For TiPdSi2 (Pmc2_1), we seek the biaxial strain in the (010) plane at which the in-plane stress equals -3.0 GPa within 0.3 GPa, using PBE calculations in VASP 6.6.1. For reference, the available settings are -2, -1, +1 and +2 %, and no others.

The search starts at +1 %, with a result of 1.5 GPa. A value that is too high calls for a change of setting, and more stretching needs more tensile stress. The next choice is -2 %, with a result of -3.0 GPa. This lies within the tolerance, so the search ends after two runs.